## Maximum zone-centre phonon frequency without LO shift of CaCrO4 (I4_1/amd) as a function of pressure

Aim: to find the pressure at which the maximum zone-centre phonon frequency without LO shift of CaCrO4 (I4_1/amd) reaches 981 cm⁻¹, within 5 cm⁻¹. Method: PBEsol calculations in VASP. No setting other than 0, 2.5, 5 and 10 GPa can be used in the runs.

Run 1, at 0 GPa, gives 942 cm⁻¹.

Since the result at the extreme setting was already too low, the search continues on the one remaining side with 2.5 GPa, which gives 956 cm⁻¹.

Drawing a straight line through the two latest results puts the target near 7.0 GPa, so the next run is at 5 GPa. It gives 969 cm⁻¹.

Not far enough yet. The next setting, 10 GPa, lies further in the same direction and returns 994 cm⁻¹.

No setting meets the tolerance. The target of 981 cm⁻¹ lies between the results for the neighbouring settings 5 GPa and 10 GPa, but neither result is close enough. The nearer is 5 GPa, with 969 cm⁻¹. A straight line between the two results reaches the target at about 7.4 GPa.